### Search over biaxial strain in the (110) plane for a target density of CdSe (zinc blende)

The aim is a density of 5.450 g/cm³ for CdSe (zinc blende), within 0.007 g/cm³, and the biaxial strain in the (110) plane needed for it is determined by calculation (SCAN, GPAW). Runs are possible at 0, +0.8, +1.6 and +2.4 % and at no other settings.

A first run was made at 0 %, giving 5.578 g/cm³. Because stretching a crystal usually lowers its density, a value that is too high indicates on which side the next setting should lie. The run is therefore made with +0.8 %. It gives 5.535 g/cm³. A linear estimate from the last two runs places the target near +2.38 %. The closest available setting is +2.4 %, where 5.445 g/cm³ was obtained. This agrees with the target of 5.450 g/cm³ within the tolerance. The search is therefore completed, after three runs.